## Finding the share of Se replaced by S that gives BiSbTe2Se (R3m) a desired density

Calculations with PBE+D3(BJ) in Quantum ESPRESSO are used to determine the share of Se replaced by S at which BiSbTe2Se (R3m) reaches a density of 7.04 g/cm³, allowing a deviation of 0.01 g/cm³. Calculations are available only at 0, 33.3, 66.7 and 100 %, so the answer can be given only in terms of these settings.

A first calculation at 33.3 % gives a value of 7.13 g/cm³.

The value lies above the target, but one run alone cannot show which way to go, and a second run at 0 % therefore follows. It gives 7.22 g/cm³.

Drawing a straight line through the two most recent runs places the target at roughly 67 %, so the next run is made at the nearest available setting, 66.7 %, and gives 7.04 g/cm³.

No further calculation is required, as this result already lies within the tolerance.

The complete sequence of runs set out above is given in the table below, from the first calculation to the last.

```
share replaced (%)  density (g/cm³)
33.3                           7.13
0                              7.22
66.7                           7.04
```